This section searches 11 crystals that contain beryllium for a formation energy of -2.81 eV/atom, with a tolerance of 0.09 eV/atom. We compute the formation energy of one candidate after another with PBE+D3(BJ) in VASP.

Earlier calculations give the mean nearest-neighbour distance of each candidate, as the following table lists.

| candidate | mean nearest-neighbour distance (Å) |
|---|---|
| BeCdSeS (P3m1) | 2.28 |
| Be2BiBr (P3m1) | 2.43 |
| BeGeS3 (R3m) | 2.24 |
| Be3CdO4 (I-42m) | 1.74 |
| Be2BrCl3 (Cm) | 2.05 |
| Li2Be2CS (P4mm) | 2.04 |
| BeO (rock salt) | 1.81 |
| Be2PI (P3m1) | 2.18 |
| BeO (wurtzite) | 1.64 |
| BeCl2 (Ibam) | 2.03 |
| Li2Be2TeC (P4mm) | 2.10 |

Among crystals that contain beryllium, a larger mean nearest-neighbour distance mostly goes with a higher formation energy, as earlier results show. The search uses this relation to choose its candidates.

1. A first calculation, for BeO (rock salt), returns -2.35 eV/atom.
2. Too high a value calls for a smaller mean nearest-neighbour distance. With 1.74 Å, Be3CdO4 fits, and its calculation yields -2.13 eV/atom.
3. Here Be3CdO4 departs from the expected trend and moves away from the target, so more than the mean nearest-neighbour distance matters. The search continues. We are above the target and move to BeO (wurtzite), whose mean nearest-neighbour distance of 1.64 Å is smaller. This gives -2.79 eV/atom.

This is the crystal the search looks for, and the search ends after three runs.